Which of 12 crystals of three elements has a minimum direct gap of 2.676 eV, within 0.200 eV, is determined with HSE06 in the unnamed plane-wave code, the minimum direct gap being calculated for one candidate at a time. Prior to these calculations, the structures had been relaxed with PBEsol. Known values of the mean atomic mass are given for all candidates in the following table.

| candidate | mean atomic mass (u) |
|---|---|
| NaGeI3 (cubic perovskite) | 95.26 |
| CdWF6 (R-3) | 51.28 |
| Al3In2P5 (Imm2) | 46.55 |
| MgZnO2 (Cmmm) | 30.42 |
| MgCO3 (R-3c) | 16.86 |
| ZrGeO4 (P-4m2) | 37.98 |
| ZnPb6Se7 (R-3m) | 132.96 |
| Ca2In2O5 (Ima2) | 43.31 |
| ZnAu2O4 (I4_1/amd) | 74.76 |
| MgSnO3 (R-3) | 38.20 |
| Sn3PbO8 (Cmmm) | 57.61 |
| GeSnO4 (Cmmm) | 42.56 |

Earlier results for crystals of three elements indicate that a higher mean atomic mass mostly comes with a smaller minimum direct gap, and the candidates are chosen with this in mind. The search starts with MgZnO2, giving 3.748 eV. Since the target has been exceeded, Al3In2P5 is chosen for its higher mean atomic mass of 46.55 u, and it gives 1.931 eV. Linear estimation from the last two results gives a mean atomic mass of about 39.94 u. The nearest remaining candidate, MgSnO3 (38.20 u), is calculated and gives 4.615 eV. From a linear estimate through the last two results, the target corresponds to a mean atomic mass of about 44.23 u. The closest remaining candidate is Ca2In2O5, with 43.31 u, which yields 2.385 eV. This is too low, so a crystal with a lower mean atomic mass is taken next: GeSnO4, with 42.56 u. It gives 2.807 eV. This crystal is therefore the one sought, and the search is ended.